### Setting the surface energy of GeSn2C (P6_3mc) by thickness of a film with (10-10) faces

For GeSn2C (P6_3mc), which thickness of a film with (10-10) faces gives a surface energy of 0.603 J/m² within 0.010 J/m²? Calculations with PBEsol in the unnamed plane-wave code answer this. Results can be obtained only for 6.8, 10.1, 13.5 and 16.9 Å.

Start at 13.5 Å. Result: 0.507 J/m².

Too low. The direction is not yet known. A probe at 10.1 Å gives 0.601 J/m².

The run at 10.1 Å gives 0.601 J/m². This is within tolerance. Done in two runs.